The aim was to find the strain along [001] under uniaxial stress that brings the band gap of TiPtGe (half-Heusler) to 1.643 eV, within 0.004 eV. I calculated it with r2SCANh in VASP. Before the calculations, the crystal structures had been relaxed with PBE. The answer has to come from runs at 0, +0.8, +1.6 and +2.4 %, as I cannot run at any other setting.

My first run was at +2.4 %, and the result is 1.553 eV. At the extreme setting used first, the result was too low. I therefore turned to the remaining side and ran +0.8 %, which gives 1.611 eV. A straight line through the two latest runs points to about -0.08 %. The nearest available setting is 0 %, where I obtained 1.641 eV. That result lies close enough to the target of 1.643 eV, and the search stops after three runs.